# Searching among crystals of space group I-42d that contain nitrogen for a wanted electronic permittivity

Out of 12 crystals of space group I-42d that contain nitrogen, we look for a crystal whose electronic permittivity comes to 6.609, allowing 0.200. Its electronic permittivity is computed candidate by candidate with PBEsol in VASP 6.6.1. Each candidate's minimum direct gap is available from earlier calculations, and the table that follows sets these values side by side.

```
candidate,minimum direct gap (eV)
CuPN2,2.0
TiZnN2,2.5
CaSiN2,4.2
TiCdN2,2.6
NaPN2,4.8
MgCN2,4.3
MgHfN2,2.5
ZnCN2,3.9
InBN2,1.9
BeGeN2,3.2
MgTiN2,2.7
YGaN2,2.5
```

Among crystals of space group I-42d that contain nitrogen, a larger minimum direct gap has mostly gone together with a lower electronic permittivity in earlier results, and the search uses this to decide which candidate to try. For the first candidate, ZnCN2, the electronic permittivity is found to be 3.675. That result is too low, so a crystal with a smaller minimum direct gap comes next: TiZnN2, whose minimum direct gap is 2.5 eV. It gives 8.168. From the last two points, a straight line reaches the target at a minimum direct gap of about 3.0 eV. We therefore calculate BeGeN2, whose minimum direct gap of 3.2 eV is closest, and obtain 5.280. Drawing a straight line through the two latest results, we expect the target near a minimum direct gap of 2.9 eV. The closest remaining candidate is MgTiN2 (2.7 eV), which yields 6.646. With that, the search is over, since this crystal matches the target within the tolerance after four runs.